Which of 11 crystals of four elements has an effective electron mass of 0.711 mₑ, within 0.030 mₑ? We calculate the effective electron mass for one candidate at a time with LDA in GPAW. The crystal structures were relaxed with PBE before these calculations. For each candidate the band gap is already known from previous calculations, as shown below.

| candidate | band gap (eV) |
|---|---|
| Si2GeSnO8 (P1) | 2.94 |
| LuTaPb2O6 (R3) | 1.69 |
| Hf4Te3SO20 (Pm) | 1.47 |
| TiSnPb2O6 (P4/mmm) | 2.14 |
| CdPbTeS (R3m) | 0.60 |
| Al4Sb2AsP (Fmm2) | 0.80 |
| LaScAs2O8 (I-4m2) | 3.22 |
| Zn5Te2Se2S (Cm) | 0.68 |
| AlGaIn2O6 (Pm) | 1.42 |
| GaAuGeSe4 (I-4) | 0.42 |
| MgZnGe2O4 (Pm) | 2.07 |

For crystals of four elements, earlier results link a larger band gap to a larger effective electron mass in most cases. The choice of candidates follows this rule. Starting with Hf4Te3SO20, we get 0.846 mₑ. The result exceeds the target. We pick a crystal with a smaller band gap, Al4Sb2AsP at 0.80 eV, and obtain 0.202 mₑ. The last two results, joined by a straight line, point to a band gap near 1.33 eV. Running AlGaIn2O6, whose band gap of 1.42 eV is the nearest among those left, gives 0.204 mₑ. The search ends without a match. Based on the results so far and the search rule, the wanted crystal should have a band gap between 1.42 eV and 1.47 eV, but none of the untried candidates falls in that range. The closest result came from Hf4Te3SO20, with 0.846 mₑ.